# Finding the pressure that gives LaAlO3 (cubic perovskite) its wanted minimum optical phonon frequency

This search asks at which pressure LaAlO3 (cubic perovskite) reaches a minimum optical phonon frequency of 165 cm⁻¹, within 2 cm⁻¹. Quantum ESPRESSO with PBE supplies the values. Only the settings 0, 3, 6, 9 and 12 GPa are available for a run, and the search stays within them.

We start at 0 GPa and obtain 134 cm⁻¹. The search starts at the end of the available range, but the value there is too low. As a result, every remaining candidate lies on one side, and 6 GPa comes next. It yields 156 cm⁻¹.

The last two runs, joined by a straight line, point to about 8.5 GPa. At 9 GPa, the nearest available setting, we find 166 cm⁻¹. This lies within the tolerance, so the search stops after three runs.

The next table sums up the runs in the order in which the text describes them.

| pressure (GPa) | min. optical phonon at Γ (cm⁻¹) |
|---|---|
| 0 | 134 |
| 6 | 156 |
| 9 | 166 |